**Finding the strain along [110] under uniaxial stress that gives TiSnPb2O6 (P4mm) a target minimum direct gap**

This workflow looks for the strain along [110] under uniaxial stress that brings the minimum direct gap of TiSnPb2O6 (P4mm) to 3.996 eV, with a tolerance of 0.010 eV. The calculations use PBEsol0 in the unnamed plane-wave code. The calculations start from structures that were relaxed earlier with rVV10. Calculations are possible at -2, -1, 0, +1 and +2 %. Settings in between these values are not covered.

The starting point is -1 %, and the result there is 4.045 eV.
The value so far is too high, but one run gives no direction. A second run at +1 % gives 4.178 eV.
From the last two runs, a linear estimate puts the target at about -1.7 %. The run is made at -2 %, the nearest available setting, and gives 3.992 eV.
That is close enough to the target of 3.996 eV, and the search stops after three runs.